Which of 10 point defects in crystals that contain nitrogen has a change in volume per atom of 4.47 %, within 0.20 %? Candidates were calculated one at a time with PBE in ABINIT. Each candidate's distance to the site's neighbours, known from previous calculations, is shown in the table below.

\begin{tabular}{lrrr}
\hline
candidate & crystal structure & defect & mean distance to neighbours (Å) \\
\hline
Sc2AlN3 & P-3m1 & 16.7\% Si & 2.78 \\
Sc2GaN3 & C2/m & Hf-doped, cell of 24 atoms & 2.21 \\
Al2PN & R3m & 25\% Si & 1.77 \\
InAlN2 & P3m1 & Cd-doped, cell of 36 atoms & 2.29 \\
ZrN & rock salt & 25\% B & 2.33 \\
AlGa2N3 & P3m1 & As-doped, cell of 36 atoms & 2.31 \\
Al4Ga4P3N5 & Pm & 20\% C & 2.02 \\
Al5GaN6 & Cm & 16.7\% C & 2.00 \\
GaAlN2 & P3m1 & 12.5\% C & 2.03 \\
Ga2PN & P3m1 & 25\% Si & 1.75 \\
\hline
\end{tabular}

The choice was guided by earlier results for point defects in crystals that contain nitrogen, in which a larger distance to the site's neighbours mostly went with a larger change in volume per atom.

For Al2PN with 25% Si, the first candidate, the change in volume per atom came out as -3.30 %.

Since the value fell short of the target, ZrN with 25% B, with its larger distance to the site's neighbours of 2.33 Å, was taken next, giving 4.41 %.

This was the crystal that was sought, and the search stopped after two runs.